Search for the pressure at which WMoN2 (P-3m1) reaches a given lattice parameter c

For WMoN2 (P-3m1), the pressure is varied until the lattice parameter c comes to 5.6587 Å within 0.0030 Å. Runs use UPET 0.3.1 with PET-OMAD-S. Runs are possible only at 0, 4, 8 and 16 GPa.

Run 1 at 4 GPa: 5.7028 Å. The value is too high, and pressure usually shortens the lattice parameters. The next setting is therefore 16 GPa, with a result of 5.6570 Å. The result lies within the tolerance of the target, and the search stops after two runs. By interpolation, the setting for exactly 5.6587 Å is about 15.55 GPa.